The task is to identify which of 9 crystals that contain zinc has an effective electron mass of 0.058 mₑ, within 0.010 mₑ. The effective electron mass is calculated with PBEsol in VASP, one candidate at a time.

Earlier calculations provide the band gap for every candidate, as given in the following table.

```
candidate             band gap (eV)
Mg2Zn2CdSe5 (R3m)               1.0
CsZnBr3 (P6_3/mmc)              3.2
LiZnP (half-Heusler)            1.2
Zn4Te3S (P-43m)                 1.0
Zn3Hg2SeS4 (I-4m2)              0.3
ZnAl4CdO8 (Cm)                  2.0
ZnHgS2 (Pmn2_1)                 0.5
ZnSe2O5 (C2/c)                  3.0
MgZn2S3 (Imm2)                  2.4
```

Since earlier results for crystals that contain zinc show a larger effective electron mass mostly where the band gap is larger, the candidates are chosen with this in view. For Zn4Te3S, the first candidate, the effective electron mass comes out as 0.101 mₑ. The value is above the target. A smaller band gap is therefore sought, and ZnHgS2 (0.5 eV) is calculated next, giving 0.080 mₑ. As the result exceeds the target, the next candidate should have a smaller band gap. Zn3Hg2SeS4, at 0.3 eV, is chosen and yields 0.059 mₑ. It is thus the crystal that was sought, and the search ends here.